## Screening crystals of space group Pm by maximum zone-centre phonon frequency without LO shift

The task is to find, among 9 crystals of space group Pm, a crystal with a maximum zone-centre phonon frequency without LO shift of 640.2 cm⁻¹, to within 20.0 cm⁻¹. Each candidate is calculated separately with PET-MAD-S 1.6 in UPET. Known values of the mean nearest-neighbour distance from earlier calculations are given for all candidates in the table below.

```
candidate,mean nearest-neighbour distance (Å)
ZrCrO5,1.795
ZrWO5,1.895
TiSi4GeN8,1.749
Si2PbN4,1.820
Si5Ge4PbC2,2.170
GaIn3N4,2.063
TiPt3Si3Ge,2.473
ZrMoO5,1.880
In8Sb3N5,2.269
```

Among crystals of space group Pm, a larger mean nearest-neighbour distance has mostly gone with a lower maximum zone-centre phonon frequency without LO shift in earlier results. The search uses this to choose candidates.

Starting with TiSi4GeN8, we get 1033.5 cm⁻¹. The result exceeds the target. We pick a crystal with a larger mean nearest-neighbour distance, Si5Ge4PbC2 at 2.170 Å, and obtain 839.6 cm⁻¹. This is too high, so the next candidate has a larger mean nearest-neighbour distance: TiPt3Si3Ge, with 2.473 Å. It gives 379.9 cm⁻¹. Drawing a straight line through the last two results gives a mean nearest-neighbour distance of about 2.301 Å for the target. Next, then, is In8Sb3N5 (2.269 Å), with 645.6 cm⁻¹. With this result the target of 640.2 cm⁻¹ is met, and the search among the crystals is complete.